Screening crystals that contain silver by density

Out of 14 crystals that contain silver, we want one whose density comes to 11.93 g/cm³, with a tolerance of 0.30 g/cm³. The density is computed with PBE in VASP 6.6.1, one candidate after another. Each candidate comes with a known mean atomic mass, listed below.

| candidate | structure | mean atomic mass (u) |
|---|---|---|
| Ag2Hg | P6_3/mmc | 138.78 |
| CoAg2O2 | R-3m | 61.33 |
| AgP3 | Cu3Au type | 50.20 |
| AlNiAg | R3m | 64.52 |
| NiCuAg4Sn2 | Pmm2 | 98.89 |
| Ag2Pd | Immm | 107.39 |
| AlAgPtRu | F-43m | 107.75 |
| Ag2PdSn | Heusler | 110.22 |
| LiFe2AgO4 | P2/m | 36.31 |
| Cu4AgCl5 | Immm | 53.93 |
| Sc2AgSn | F-43m | 79.12 |
| Co2NiAg | I4/mmm | 71.11 |
| Al2CuAg | P4/mmm | 56.34 |
| Li4AgBr5 | R-3m | 53.52 |

Within crystals that contain silver, earlier results link the two properties. Crystals with a higher mean atomic mass mostly have a higher density, and we pick the next candidate with this in mind. The first candidate is AlNiAg, and its density comes out as 7.33 g/cm³. We are below the target. The next crystal, Ag2PdSn, has a higher mean atomic mass (110.22 u) and gives 9.94 g/cm³. Too low. We pick Ag2Hg, whose mean atomic mass is higher at 138.78 u, and obtain 11.71 g/cm³. This is the one we were looking for, found after three runs.